## Search over pressure for the target lattice parameter a of MoTe2O9 (P-3m1)

We looked for the pressure at which the lattice parameter a of MoTe2O9 (P-3m1) comes to 5.330 Å, allowing a tolerance of 0.007 Å. Each run used PET-OMAD-S in UPET. Calculations are available only at the following settings: 0, 5, 10 and 15 GPa.

At 0 GPa, the starting point, the result is 5.463 Å. The value so far is too high. Since pressure usually shortens the lattice parameters, the next setting to try is 5 GPa, which gives 5.410 Å. The change went the right way but too little. Pushing on to 10 GPa gives 5.365 Å. A straight-line estimate through the last two runs lands at about 13.9 GPa. Since 15 GPa is the nearest available setting, that was run next, giving 5.327 Å. That is close enough to the target of 5.330 Å, and the search ends.

The runs described in this entry are summarised below, in the order in which they were run.

```
pressure (GPa),a (Å)
0,5.463
5,5.410
10,5.365
15,5.327
```